At which strain along [100] under uniaxial stress does YRu2ReSi2 (Cmmm) reach a density of 8.91 g/cm³, within 0.01 g/cm³? This is answered with SevenNet-0 calculations in SevenNet. Only the settings -2, -1, 0, +1 and +2 % are available for calculation.

A first calculation at 0 % gives 8.99 g/cm³. The search has so far given a value that is too high. We used the fact that stretching a crystal usually lowers its density to choose the next setting. That setting is +1 %. The result is 8.95 g/cm³. A straight line through the last two runs reaches the target at about +2.0 %. The nearest available setting is +2 %, which gives 8.91 g/cm³. The target is met within the tolerance. The search ends with this run.

All runs described above are collected in the following table in chronological order.

| strain (%) | density (g/cm³) |
|---|---|
| 0 | 8.99 |
| 1 | 8.95 |
| 2 | 8.91 |